### Choice of the share of N replaced by As for a wanted median optical transition energy in AlN (wurtzite)

For AlN (wurtzite), a median optical transition energy of 10.52 eV is wanted, within 0.30 eV. The share of N replaced by As that gives it is found from r2SCAN (shifted to the HSE06 gap) calculations in VASP 6.6.1. The runs are limited to 0, 16.7, 50, 83.3 and 100 %.

The first run is made at 83.3 %. It gives 5.25 eV.
This is too low. From one run, the direction is not known. So a second run is made at 50 %. It gives 5.85 eV.
The target is approached but not reached. A run further on, at 0 %, gives 10.54 eV.
With this, the tolerance is met after three runs. No further runs are made.
The exact target, 10.52 eV, is expected at about 0.2 % by interpolation between the runs.